The task: find one of 11 crystals with the cubic perovskite structure whose band gap is 2.7 eV, within 0.4 eV. We calculate candidates one by one with G0W0@PBEsol in VASP 6.6.1. The crystal structures come from an earlier relaxation with PBEsol.

The mean atomic mass needs no new calculation. The table shows it for each candidate.

| candidate | mean atomic mass (u) |
|---|---|
| CsMgF3 | 42.8 |
| RbMgF3 | 33.4 |
| CsPbF3 | 79.4 |
| CsPbBr3 | 116.0 |
| BaTiO3 | 46.6 |
| KMgF3 | 24.1 |
| KZnF3 | 32.3 |
| CsHgF3 | 78.1 |
| BaLiH3 | 29.5 |
| KCaF3 | 27.2 |
| CaSnO3 | 41.4 |

Earlier data on crystals with the cubic perovskite structure show a trend. Those with a higher mean atomic mass mostly have a smaller band gap. We let this trend guide the search.

The first candidate is KMgF3. Its band gap comes out as 11.4 eV.

The result lies above the target. The next candidate needs a higher mean atomic mass. We take CsPbF3 (79.4 u) and get 4.4 eV.

Above the target. Next comes CsPbBr3, with a higher mean atomic mass of 116.0 u. It gives 2.5 eV.

This crystal meets the target. No further calculation is needed.